## NiCuRu (Fmm2): pressure required for a specified lattice parameter a

Target: a lattice parameter a of 2.734 Å for NiCuRu (Fmm2), within 0.001 Å. Setting varied: pressure. Each run is calculated with PET-OMAD-S in UPET 0.3.1. The workflow accepts 0, 5, 10 and 15 GPa as settings and no others.

At 5 GPa, the first run yields 2.725 Å. The result is too low, and because pressure usually shortens the lattice parameters, the search moves to 0 GPa. This run gives 2.734 Å. The result matches the target 2.734 Å within the tolerance, so no further runs are needed.